**Finding the biaxial strain in the (001) plane that gives Hf2Cu (I4/mmm) the wanted in-plane stress**

I want to know at which biaxial strain in the (001) plane the in-plane stress of Hf2Cu (I4/mmm) comes to 1.296 GPa, within 0.300 GPa. To find out, I run r2SCAN calculations in the unnamed plane-wave code. For this question, I am limited to -1.6, -0.8, +0.8 and +1.6 %.

I begin at -0.8 %, which gives -1.451 GPa.

My result is too low at this point. Since more stretching needs more tensile stress, the next setting should be +1.6 %. It gives 2.846 GPa.

Fitting a straight line through the two latest runs, I estimate +0.73 %. At +0.8 %, the closest setting available, the value is 1.442 GPa.

That is close enough to the target of 1.296 GPa, and I stop after three runs.

I collect every run described above in the following table, in the order in which they were made.

\begin{tabular}{lr}
\hline
strain (\%) & in-plane stress (GPa) \\
\hline
-0.8 & -1.451 \\
1.6 & 2.846 \\
0.8 & 1.442 \\
\hline
\end{tabular}